# Lattice parameter a of Hf2Ti3SiCN3 (Imm2) as a function of pressure

For Hf2Ti3SiCN3 (Imm2), the pressure is varied until the lattice parameter a is within 0.0020 Å of 3.1555 Å. The runs use PBE in CP2K. The available settings are limited to 0, 1.5, 3, 4.5 and 6 GPa.

The search begins at 0 GPa, which gives 3.1716 Å.

The next run uses 3 GPa and gives 3.1546 Å. It was chosen because the value so far is too high and pressure usually shortens the lattice parameters.

With this result the target of 3.1555 Å is met within the tolerance, after two runs in total.